Which biaxial strain in the (11-20) plane gives InGaZnO4 (R3m) an in-plane stress of 7.831 GPa, within 0.700 GPa? To find out, we calculate the in-plane stress with PBEsol in VASP 6.6.1 at several settings. The choice is restricted to -3, -1.5, +1.5 and +3 %, since these are the only settings at which a run can be made.

We begin at -3 % and obtain -6.775 GPa. So far the value is too low. Physics gives a clear hint here: more stretching needs more tensile stress. Following that hint, we move to -1.5 % and obtain -3.512 GPa. The last two points, joined by a straight line, reach the target at about +3.7 %. At +3 %, the nearest setting, the result is 7.381 GPa. The search is finished, since this value is close enough to 7.831 GPa. It took three runs.

Here are all the runs from this section, arranged in the order in which they were performed.

| strain (%) | in-plane stress (GPa) |
|---|---|
| -3 | -6.775 |
| -1.5 | -3.512 |
| 3 | 7.381 |